How a crystal with a target maximum gap near the Fermi level is picked out from point defects in crystals that contain aluminium

Here it is shown how one of 11 point defects in crystals that contain aluminium can be found with a maximum gap near the Fermi level within 0.040 eV of 3.024 eV. Each calculation is made with PBE+D3(BJ) in VASP and covers a single candidate.

Before the search is started, the known values of change in volume per atom for the candidates are listed, taken from earlier calculations.

```
candidate    crystal structure                                            defect  change in volume (%)
AlInO3                     R3m                                           16.7% N                  1.49
Al2SeS                    P3m1                        Br-doped, cell of 48 atoms                  0.22
MgAl2SiO6                P-3m1                        Au-doped, cell of 40 atoms                  1.95
Al4TeSeS2                 P3m1                        Zn-doped, cell of 32 atoms                 -1.36
Al4Se3S                   P3m1                        Fe-doped, cell of 32 atoms                 -1.24
Al3Tl3TeSe5                 Cm                        Ge-doped, cell of 36 atoms                  0.25
AlBPN                    P-6m2  25% Ti, +1.5% biaxial strain in the (0001) plane                 -5.18
Al2Te3                      R3                                          6.25% Mg                 -0.29
AlBN2                       Cm                                          16.7% Zn                  5.70
Al4Te2SeS                 P3m1                        Sn-doped, cell of 32 atoms                  0.80
Al3AsP2                   P3m1                        Sb-doped, cell of 48 atoms                  1.55
```

Earlier results for point defects in crystals that contain aluminium show that those with a larger change in volume per atom mostly have a larger maximum gap near the Fermi level. This is used to guide the choice of the next candidate.

1. The first candidate is Br-doped Al2SeS, for which a maximum gap near the Fermi level of 0.907 eV is obtained.
2. This result is too low, so a crystal with a larger change in volume per atom is chosen next: AlBN2 with 16.7% Zn, whose change in volume per atom is 5.70 %. It gives 3.023 eV.

This crystal is therefore the one that was looked for, and the search is complete.